Tuning the minimum direct gap of Y2TaNbO8 (C2) by biaxial strain in the (001) plane

For Y2TaNbO8 (C2), the biaxial strain in the (001) plane is adjusted until the minimum direct gap comes to 3.749 eV, within 0.010 eV. The minimum direct gap is calculated with PBEsol in Quantum ESPRESSO 7.5. Runs are available only at -2, -1, 0, +1 and +2 %.

The first run, at 0 %, gives 3.866 eV.

This lies above the target. A single run cannot show the trend, so the next run is at -2 %. The result is 3.752 eV.

No further runs are needed. The tolerance is met.